Among 12 crystals that contain gallium, one with a band gap of 0.423 eV, within 0.050 eV, is sought. The band gap is obtained with LDA in CP2K 2026.2, one candidate per run. All structures had previously been relaxed with r2SCAN. The following table gives the known mean atomic mass of each candidate.

| candidate | mean atomic mass (u) |
|---|---|
| GaSbTeS2 (Imm2) | 76.64 |
| Ga3In2N5 (R3m) | 50.88 |
| Al2GaIn5Sb2P6 (Pm) | 70.45 |
| AlGaCu2O4 (Imm2) | 35.97 |
| Sc4GaN5 (R-3m) | 31.96 |
| Ga7As5P2 (R3m) | 66.04 |
| Ga6Bi5Sb (Pmm2) | 132.08 |
| Ga2Ag9Sn (P-3m1) | 102.42 |
| Ga2In2AsN3 (P3m1) | 60.75 |
| GaAl3N4 (Pm) | 25.84 |
| YGaIn2N4 (Pm) | 55.54 |
| GaIn5As6 (P3m1) | 91.11 |

The candidates are crystals that contain gallium. For such crystals that contain gallium, earlier results link a higher mean atomic mass with a smaller band gap in most cases. The choice relies on this link. Ga2Ag9Sn is calculated first and gives 0.000 eV. Since the value is below the target, a crystal with a lower mean atomic mass is chosen next. This is GaIn5As6 (91.11 u), which gives 0.000 eV. The result is too low, so the next candidate has a lower mean atomic mass: Al2GaIn5Sb2P6, at 70.45 u. It gives 0.000 eV. The value falls short of the target, so the search moves to a lower mean atomic mass. YGaIn2N4, at 55.54 u, gives 0.630 eV. On a linear estimate, the target corresponds to a mean atomic mass of about 60.44 u. Among the candidates not yet tried, Ga2In2AsN3 is closest with 60.75 u. Its result is 0.000 eV. The search ends without a match. Judging from the results so far and the rule guiding the search, the wanted crystal should have a mean atomic mass between 55.54 u and 60.75 u, but none of the remaining candidates falls in that range. The closest result was that of YGaIn2N4, at 0.630 eV.